Using PBE in ABINIT, we search for the biaxial strain in the (010) plane at which the density of NbAlO4 (Cmmm) comes to 4.67 g/cm³, allowing a deviation of 0.01 g/cm³. Our calculations admit no settings other than 0, +0.8, +1.6 and +2.4 %.

The search opens with a run at +1.6 %. It yields 4.71 g/cm³. The value so far is too high. Since stretching a crystal usually lowers its density, the next run moves to +2.4 %, which gives 4.66 g/cm³.

The value falls within the tolerance, which concludes the search. An interpolation between the runs puts the exact value of 4.67 g/cm³ near +2.240 %.